Among 9 crystals of space group P-4m2, we want one whose bulk modulus is 50.5 GPa, within 6.0 GPa. The bulk modulus is calculated for each candidate in turn, with MACE-MPA-0 in MACE 0.3.16. From earlier calculations, the candidates have the following values of volume per atom:

```
candidate,volume per atom (Å³)
LiMg2In2Pd3,17.2
NbCo8Mo3,12.2
TaSiC2,12.1
Fe3Co3PtW,12.3
In3AgP2Se2,27.8
In4SbAsP2,29.6
Cu2SO,13.9
La5Y3H8O8,14.4
Mn2Au3Ir3,15.6
```

The choice is guided by earlier results for crystals of space group P-4m2, where a larger volume per atom usually came with a lower bulk modulus.

The first candidate is LiMg2In2Pd3, and its bulk modulus comes out at 80.5 GPa. Too high. Next is In3AgP2Se2, whose volume per atom is larger at 27.8 Å³, and it gives 50.7 GPa. This is the crystal we were looking for, so the search stops after two runs.